Search among 14 films that contain platinum for a maximum atomic spin moment of 1.92 μB (tolerance 0.10 μB). Each candidate run separately, PBEsol in Quantum ESPRESSO.

From earlier calculations, density of states near the Fermi level is already available for each candidate:

```
candidate        crystal structure                     film  DOS within 0.2 eV of the Fermi level (states/eV per atom)
MnAlPt(11-20)             P6_3/mmc                    8.6 Å                                                      0.718
CoNiPt(100)                 P4/nmm                    5.3 Å                                                      1.421
FeNiPt2(110)                  Pmmm                    6.5 Å                                                      1.042
Ni5Pt(100)                    C2/m                   18.4 Å                                                      1.659
Ni3PdPt(100)                     –   7 Å, Pt at the surface                                                      1.741
CoNi2Pt2(010)                 Imm2                    3.6 Å                                                      1.547
FeCoPt2(110)                     –   8 Å, Co at the surface                                                      1.096
Fe2CoPt(110)                  Pmmm                    6.3 Å                                                      0.813
NiPdPt(0001)                     –  13 Å, Pd at the surface                                                      1.595
VPt3(100)                   I4/mmm                    7.7 Å                                                      1.131
Fe2Ni3Pt3(111)                   –   8 Å, Pt at the surface                                                      0.737
Co3PdPt2O6(010)               C2/m                   12.7 Å                                                      0.376
MnFe2NiPt2(110)             P4/mmm                    7.6 Å                                                      0.939
FeCoPt(100)                   Imm2                    6.6 Å                                                      1.038
```

Guide for the search: in earlier results for films that contain platinum, maximum atomic spin moment mostly falls as density of states near the Fermi level rises, a higher density of states near the Fermi level going with a smaller maximum atomic spin moment.

Run 1, MnFe2NiPt2(110): maximum atomic spin moment 4.03 μB. Above target. The next candidate, Ni3PdPt(100), has a higher density of states near the Fermi level of 1.741 states/eV per atom and returns 0.86 μB. From the last two results, linearly, target at density of states near the Fermi level ≈ 1.473 states/eV per atom. CoNiPt(100) comes closest with 1.421 states/eV per atom and gives 1.95 μB. That meets the target of 1.92 μB, so this crystal is the one looked for. Stopped after three runs.